To find the biaxial strain in the (001) plane that brings the mean nearest-neighbour distance of Li2FeO3 (C2/m) to 1.932 Å (tolerance 0.001 Å), we ran a series of PBEsol calculations in VASP. Only the settings -2, -1, 0, +1 and +2 % are accessible in the present set of runs.

Our initial setting of +1 % gives 1.927 Å. At this stage the result was too low. It is known that stretching a crystal usually moves its atoms apart, so +2 % was chosen next, giving 1.932 Å. The result agrees with the target of 1.932 Å within the tolerance, so the search stopped here.